Target: a Debye temperature of 430.73 K (tolerance 10.00 K) for GeO2 (rutile), to be reached by adjusting the share of Ge replaced by W. Method PET-OMAD-S, code UPET 0.3.1. Calculations are limited to 0, 25, 50 and 75 %.

A first calculation at 0 % yields 717.45 K. Too high at the extreme setting, so the next run moves inward. At 25 % the result is 616.22 K. The last two results, joined by a straight line, reach the target at about 71 %. At 75 %, the nearest available setting, the result is 429.23 K. That meets the target of 430.73 K. Search complete.

The runs are summarized below in the order in which they were performed.

<table>
<tr><th>share replaced (%)</th><th>elastic Debye temperature (K)</th></tr>
<tr><td>0</td><td>717.45</td></tr>
<tr><td>25</td><td>616.22</td></tr>
<tr><td>75</td><td>429.23</td></tr>
</table>